### Choosing the pressure for a desired change in volume per atom in Ga7InSe7S (P3m1)

Using PET-OMat-S+D3(BJ) as run in UPET, calculations are performed for Ga7InSe7S (P3m1) at several values of the pressure until its change in volume per atom lies within 0.4 % of −4.4 %. Runs can be carried out only at 1.5, 3, 4.5 and 6 GPa, so the answer has to be found among these settings.

Starting at 6 GPa, the calculation returns −12.1 %. With the first run at an extreme setting and its value too low, all remaining choices lay on one side. Of these, 3 GPa was taken next. Its result was −7.4 %. The last two runs define a straight line that crosses the target at about 1.1 GPa. Of the available settings, 1.5 GPa is closest, and it yields −4.3 %. This result lies close enough to the target, so no further runs are needed.

All runs described in this section appear in the following table, listed in the sequence in which they were made.

```
pressure (GPa)  change in volume (%)
6                              −12.1
3                               −7.4
1.5                             −4.3
```